Target: a volume per atom of 10.95 Å³ ± 0.03 Å³ for WO2 (P4_2/mnm). Parameter varied: biaxial strain in the (001) plane. Method: PBE, CP2K. Only the settings -1.2, 0, +1.2 and +2.4 % are available for the calculations.

Starting at 0 %, the calculation yields 11.13 Å³. The current result is too high. It is known that stretching a crystal usually gives it more volume, so the search moves to -1.2 %, where the value is 10.95 Å³. This meets the target of 10.95 Å³ within the tolerance, and the search stops here.